Searching crystals of space group C2/m for a wanted band gap

Which of 9 crystals of space group C2/m has a band gap of 3.46 eV, within 0.10 eV? To find out, we run HSE06@PBE calculations in GPAW, one candidate per run. Before any of these calculations, the crystal structures had been relaxed with r2SCAN, which is another method.

The table gives the mean atomic mass for all the candidates, known beforehand.

```
candidate	mean atomic mass (u)
SrTl2PbI6	146
Si7Sn	39
Tl6Br5Cl	138
ZrSi2GeO8	29
Al2Sn2O7	37
NaAu3S2	113
Tl2CO3	78
Zn2As2O7	36
Y2Si2O7	31
```

We can lean on earlier results here. For crystals of space group C2/m, a higher mean atomic mass mostly comes with a smaller band gap. The search opens with Zn2As2O7, with a band gap of 4.10 eV. The value is too high. A crystal with a higher mean atomic mass is taken next, Si7Sn (39 u), and gives 0.78 eV. This undershoots. The search turns to Al2Sn2O7, whose mean atomic mass is lower at 37 u. The result is 3.47 eV. So the search is over, since this crystal is the one being looked for.